**A crystal with a chosen minimum direct gap among crystals that contain tungsten**

Which of 13 crystals that contain tungsten has a minimum direct gap of 1.482 eV, within 0.030 eV? Runs with rev-vdW-DF2 in Quantum ESPRESSO test one candidate at a time. For each candidate, earlier calculations provide the formation energy. These values are listed below.

| candidate | formation energy (eV/atom) |
|---|---|
| WMoTe3Se (P2_1/m) | -0.229 |
| WMoSeS3 (P3m1) | -0.892 |
| WMoSe4 (P-3m1) | -0.618 |
| WMoS4 (P-6m2) | -1.008 |
| WMoS4 (P-3m1) | -1.002 |
| W3MoTe2Se6 (Pm) | -0.444 |
| VReW2S8 (Imm2) | -0.959 |
| W3MoTe4Se4 (Cm) | -0.312 |
| W3MoS8 (Pmm2) | -0.985 |
| W3MoTe4Se4 (Pm) | -0.314 |
| W2Te3Se (C2/m) | -0.137 |
| NbReW2Te8 (Pmm2) | -0.116 |
| WMo3Se8 (Pmm2) | -0.652 |

For crystals that contain tungsten, earlier results link formation energy and minimum direct gap. A higher formation energy mostly comes with a smaller minimum direct gap. The choice below follows this.

WMoTe3Se is calculated first. The minimum direct gap is 0.862 eV.

The last result is too low, so the search moves to a lower formation energy. VReW2S8 (-0.959 eV/atom) gives 1.099 eV.

This is too low. The next choice is WMoS4 (P-6m2), whose formation energy is lower, at -1.008 eV/atom. It gives 1.520 eV.

The result is too high. Next is a crystal with a higher formation energy: W3MoS8, with -0.985 eV/atom. It gives 1.455 eV.

It meets the target of 1.482 eV within the tolerance. The search stops after four runs.